**Finding the pressure that gives Zr2AuBiO6 (P4/mmm) a chosen density**

At which pressure does the density of Zr2AuBiO6 (P4/mmm) come to 8.522 g/cm³? The tolerance is 0.010 g/cm³. To answer this, I ran PBEsol calculations in VASP 6.6.1. Runs are possible only at the following settings: 0, 1.5, 3 and 6 GPa.

The first run, at 0 GPa, gives 8.368 g/cm³.

So far the result is too low. Since pressure raises the density, the next setting should be 1.5 GPa. The run with 1.5 GPa gives 8.443 g/cm³.

The last two runs define a straight line. This line reaches the target at roughly 3.1 GPa. The run at the nearest setting, 3 GPa, gives 8.515 g/cm³.

This result is within the tolerance of the target. The search ends here.